The question is which biaxial strain in the (100) plane brings the volume per atom of AsPO4 (Pnma) to 12.30 Å³ within 0.02 Å³. It is answered by runs with PET-MAD-S 1.6+D3(BJ) in UPET 0.3.1. The available settings are limited to -3, -2, -1 and 0 %.

The first run, at 0 %, gives 12.45 Å³.

So far the value is too high. It is known that stretching a crystal usually gives it more volume. This points to -1 % as the next setting. The result is 12.31 Å³.

This is within the tolerance of the target. The search ends with two runs in total.